### Looking among crystals of three elements for a given band gap

The question is which of 12 crystals of three elements has a band gap of 5.50 eV, within 0.10 eV. We calculate the band gap one candidate at a time, with revPBE in GPAW. Before these calculations, the structures had been relaxed with a different method, PBEsol. The mean atomic mass is already known for each candidate, as listed below.

```
candidate	mean atomic mass (u)
NaAsF6 (R-3)	26.49
Mg2ZnS3 (P-3m1)	35.03
GaIn3Sb4 (P-43m)	112.65
Sr2TiO4 (I4/mmm)	41.01
AlGa2N3 (Cm)	34.74
Sc2BiP (R-3m)	82.47
MnCoB2 (Pmn2_1)	33.87
Si5Ge6Sn (Pmm2)	57.91
Fe3NiPt (P4mm)	84.26
Sc3BiO6 (R3)	43.98
Mn2ZnS4 (spinel)	43.36
CaY2Se4 (P2/m)	76.25
```

For crystals of three elements, earlier results suggest that where the mean atomic mass is higher, the band gap is mostly smaller. That points us toward the next candidate.

The first candidate is Fe3NiPt, and its band gap comes out as 0.00 eV. Since the value is too low, we pick a candidate with a lower mean atomic mass. That is NaAsF6, at 26.49 u, which yields 5.52 eV. With this crystal the target of 5.50 eV is met, and the search ends after two runs.